The strain along [1-100] under uniaxial stress at which ScInN2 (R-3m) reaches a target mean nearest-neighbour distance

The task is to set the strain along [1-100] under uniaxial stress so that the mean nearest-neighbour distance of ScInN2 (R-3m) is 2.2816 Å, give or take 0.0007 Å. We use PBE calculations in the unnamed code. The runs are limited to 0, +1.5, +3 and +4.5 %.

At 0 %, the first run gives 2.2855 Å. The search started at one end of the range, and the result was too high. That leaves only the settings on one side. I chose +1.5 % for the next run. The result was 2.2811 Å.

So the target of 2.2816 Å is met within the tolerance. It took two runs. Between the runs, interpolation gives about +1.33 % for exactly 2.2816 Å.